Target: a lattice parameter a of 3.0448 Å for TiB2 (P6/mmm), within 0.0005 Å, set by share of Ti replaced by Nb. Runs use SevenNet-0 in SevenNet 0.13.0. The choice of setting is restricted to 0, 4.17, 6.25 and 12.5 %.

The search begins at 4.17 %, giving 3.0379 Å. The result falls short of the target, and one run cannot show the way, so a run at 6.25 % follows. It yields 3.0393 Å.

The last two runs, joined by a straight line, reach the target at about 14.4 %. The run at 12.5 %, the nearest setting, yields 3.0446 Å. This meets the target within the tolerance, and no further runs are needed.